Using VASP 6.6.1 with r2SCAN, we calculate the net spin moment per atom of 14 crystals that contain cobalt one at a time, until one reaches 1.076 μB within 0.070 μB. All structures had first been relaxed with PBE, and the calculations were then done on those structures. The following table gives the density of states near the Fermi level for each candidate, as obtained in earlier calculations.

```
candidate  structure  DOS within 0.2 eV of the Fermi level (states/eV per atom)
FeCoPd2        I-4m2                                                       0.78
Co3Rh           R-3m                                                       0.94
MnFe2Co7        P3m1                                                       0.77
CoRu            Cmmm                                                       0.99
Co3Cu           R-3m                                                       0.71
Co7Pd3          P3m1                                                       0.67
Co2Pd         I4/mmm                                                       0.83
TaNbCo4        F-43m                                                       0.73
FeCoB2          Amm2                                                       0.55
CoCuRu          Imm2                                                       0.89
CoRu3Si4          Pm                                                       0.55
Co2NiCu         Pmm2                                                       0.88
Fe5Co3Pt2       R-3m                                                       0.88
Co2Cu2Ag         R3m                                                       0.55
```

The choice is guided by what earlier results show for crystals that contain cobalt. Within this group, a higher density of states near the Fermi level mostly comes with a larger net spin moment per atom.

For CoRu, the first crystal we calculate, the net spin moment per atom is 1.616 μB. This is too high, so we turn to a crystal with a lower density of states near the Fermi level: Co2NiCu, whose density of states near the Fermi level is 0.88 states/eV per atom. It gives 1.079 μB. This is close enough to the target, so we have found the crystal in question.